The target is a mean nearest-neighbour distance of 2.703 Å, with a tolerance of 0.030 Å. There are 13 crystals that contain fluorine to choose from. We calculate them one at a time, with PBEsol in GPAW. Each candidate has a known mean atomic mass. The following table lists them.

```
candidate	mean atomic mass (u)
NaAsF6 (R-3)	26
SrMgF4 (P4/mmm)	31
Cs2NaBiF6 (Fm-3m)	61
SnPbF4 (R-3m)	67
CsAgF2 (P4/mmm)	70
MgHgF3 (cubic perovskite)	56
VCuBr2F (P2/m)	59
MgCdHF3 (Cmcm)	32
BaZnCl2F2 (R-3m)	52
KInF4 (I-4m2)	38
VO2F (P4/mmm)	25
Mg3FeF8 (Cmmm)	23
CsRb3Ag2Bi2F12 (P-4m2)	63
```

The mean atomic mass is a good guide here. For crystals that contain fluorine, earlier results show that a higher mean atomic mass mostly means a larger mean nearest-neighbour distance. We choose candidates with this in mind.

The search starts at SrMgF4. There the mean nearest-neighbour distance is 2.271 Å.

The target is higher than this. We move to a crystal with a higher mean atomic mass. That is VCuBr2F, at 59 u. The result is 2.303 Å.

The result is below what we want. We turn to CsAgF2, which has a higher mean atomic mass of 70 u. Its calculation gives 2.713 Å.

This crystal is the one we wanted. The search ends after three runs.